The search covers 16 crystals that contain aluminium, with a band gap of 1.48 eV, within 0.20 eV, as the aim. One candidate at a time is calculated with PBEsol in SIESTA 5.4.2. The geometries come from an earlier relaxation with r2SCAN.

The mean atomic mass of each candidate is already known and is listed below.

<table>
<tr><th>candidate</th><th>mean atomic mass (u)</th></tr>
<tr><td>YSc2AlO6 (R-3)</td><td>30.2</td></tr>
<tr><td>LaSc2AlO6 (Pmn2_1)</td><td>35.2</td></tr>
<tr><td>AlGaIn4N6 (Cm)</td><td>53.3</td></tr>
<tr><td>Al3In5N8 (P3m1)</td><td>47.9</td></tr>
<tr><td>LiAlO2 (Pna2_1)</td><td>16.5</td></tr>
<tr><td>TaAlO4 (P2_1)</td><td>45.3</td></tr>
<tr><td>La2ScAlSe6 (Fm-3m)</td><td>82.4</td></tr>
<tr><td>TiAlCoRu (F-43m)</td><td>58.7</td></tr>
<tr><td>AlIn3As3N (P3m1)</td><td>76.3</td></tr>
<tr><td>KAlSiO4 (P31c)</td><td>22.6</td></tr>
<tr><td>Sc6Al2O (Fm-3m)</td><td>37.7</td></tr>
<tr><td>AlFe6SnC2 (P4/mmm)</td><td>50.5</td></tr>
<tr><td>Al7Sb6As (R3m)</td><td>71.0</td></tr>
<tr><td>Al7As6P (R3m)</td><td>47.8</td></tr>
<tr><td>Al5GaAs6 (P3m1)</td><td>54.5</td></tr>
<tr><td>AlGa2Sb2P (P3m1)</td><td>73.5</td></tr>
</table>

Since earlier results for crystals that contain aluminium mostly pair a higher mean atomic mass with a smaller band gap, the search is steered accordingly.

For YSc2AlO6, the first candidate, the band gap comes out as 4.30 eV. Too high. Moving to a higher mean atomic mass, the next candidate is TiAlCoRu (58.7 u), which gives 0.00 eV. A linear estimate from the last two results places the target near a mean atomic mass of 48.9 u. The closest remaining candidate is Al3In5N8 (47.9 u), which gives 0.60 eV. A straight line through the two latest results suggests a mean atomic mass near 32.1 u. The remaining crystal closest to it is LaSc2AlO6 (35.2 u), with a result of 3.54 eV. The last two results, joined by a straight line, point to a mean atomic mass of about 44.1 u. Of the remaining crystals, TaAlO4, with 45.3 u, is closest and gives 2.90 eV. Since the result is too high, Al7As6P is taken next, with its higher mean atomic mass of 47.8 u. It gives 1.34 eV. This crystal is therefore the one sought, found after six runs.